Adjustment of biaxial strain in the (0001) plane for a prescribed strain normal to the plane of TaSi4C5 (P3m1)

The biaxial strain in the (0001) plane at which the strain normal to the plane of TaSi4C5 (P3m1) comes to 0.694 %, within 0.070 %, is sought. Calculations were performed with GFN1-xTB in tblite 0.8.0. No settings other than -1.5, -0.75, +0.75 and +1.5 % were considered in the calculations.

A first run is made at +1.5 %. It gives -0.716 %. The next run used -0.75 %, which gave 0.364 %. This setting was chosen on the side indicated by physics, since a crystal that is stretched in a plane usually gets thinner across it and the preceding value was too low.

A linear estimate through the last two results gives about -1.44 %. The closest available setting, -1.5 %, is used next and yields 0.743 %. The target 0.694 % is thereby reached within the tolerance, and no further runs were made.

The runs are summarized in the following table in the order in which they were made.

| strain (%) | normal strain (%) |
|---|---|
| 1.5 | -0.716 |
| -0.75 | 0.364 |
| -1.5 | 0.743 |